### Lattice parameter a of ZrS2 (single layer) as a function of share of S replaced by Se

Task: find the share of S replaced by Se that brings the lattice parameter a of ZrS2 (single layer) to 3.82 Å (tolerance 0.01 Å). Method: GFN1-xTB, program: tblite. Admissible settings: 0, 25, 50, 75 and 100 %. No intermediate values can be computed.

At 100 %, the first run yields 3.88 Å. The first run lies at a limit of the range, and its result is too high. Only one direction is left. The run at 75 % gives 3.85 Å.

A straight line through the last two runs reaches the target at about 50 %. The nearest available setting is 50 %, which gives 3.82 Å. The deviation from the target 3.82 Å is within the tolerance. The search ends here.